At which biaxial strain in the (001) plane does the volume per atom of CoNiIrSi6 (I4mm) come to 13.83 Å³, within 0.03 Å³? The search answers this with PBE calculations in GPAW. Calculations are available only at -3, -1.5, 0, +1.5 and +3 %.

The search starts at +1.5 %. The result is 14.12 Å³.

A result that is too high calls for a change of setting. The change is chosen because stretching a crystal usually gives it more volume. -1.5 % is taken next. It yields 13.84 Å³. The result matches the target of 13.83 Å³ within the tolerance. No further run is needed.